## Screening crystals of space group P-3m1 by mean nearest-neighbour distance

We are looking for a crystal among 9 crystals of space group P-3m1 whose mean nearest-neighbour distance is 2.37 Å, give or take 0.01 Å. Each candidate is calculated separately with rSCAN in GPAW.

The table below lists the mean atomic mass of each candidate, which is already known.

```
candidate    mean atomic mass (u)
K2PdC2                      41.73
ScAlCu2O4                   32.88
RuMoN2                      56.26
SiGe                        50.36
CrMoN2                      43.99
Ta3Nb3As4C2                 95.44
TiMoN2                      42.96
AlGa2Co2                    56.86
AlCo2Ge2                    58.02
```

We can use a trend from earlier results here. For crystals of space group P-3m1, those with a higher mean atomic mass mostly also have a larger mean nearest-neighbour distance.

First we calculate ScAlCu2O4 and get 1.89 Å. Since the result is too low, the next candidate should have a higher mean atomic mass. We take Ta3Nb3As4C2 (95.44 u) and get 2.45 Å. Too high. We pick AlCo2Ge2, whose mean atomic mass is lower at 58.02 u, and obtain 2.37 Å. Its value is close enough to 2.37 Å, which makes it the crystal we wanted. The search took three runs.